Among 8 crystals that contain indium, which one reaches a Debye temperature of 259 K, within 20 K? Candidates are calculated one by one with PET-OMAD-S+D3(BJ) in UPET 0.3.1. Earlier calculations give the mean nearest-neighbour distance of every candidate, listed below.

| candidate | mean nearest-neighbour distance (Å) |
|---|---|
| Ga4InP5 (I-4m2) | 2.36 |
| YSc2InN4 (I-4m2) | 2.22 |
| AlIn2Sb3 (P3m1) | 2.71 |
| InAs (wurtzite) | 2.61 |
| AlInO3 (R3m) | 1.93 |
| AlIn2Sb3 (C222_1) | 2.69 |
| ScAl4InN6 (Cm) | 1.91 |
| YSc2InN4 (Cmmm) | 2.28 |

For crystals that contain indium, earlier results suggest that a larger mean nearest-neighbour distance usually comes with a lower Debye temperature, so the choice follows that trend. For AlIn2Sb3 (P3m1), the first candidate, the calculation gives 213 K. With the last result too low, InAs follows (mean nearest-neighbour distance 2.61 Å, which is smaller), and it gives 225 K. Drawing a straight line through the last two points, the target sits near a mean nearest-neighbour distance of 2.33 Å. The closest remaining candidate is Ga4InP5 at 2.36 Å, which gives 368 K. After three runs, I have to report no hit. The guiding rule, together with what the runs gave, puts the mean nearest-neighbour distance of the wanted crystal between 2.36 Å and 2.61 Å, with 259 K as the aim. No candidate left untried falls there. Nearest was InAs, with 225 K.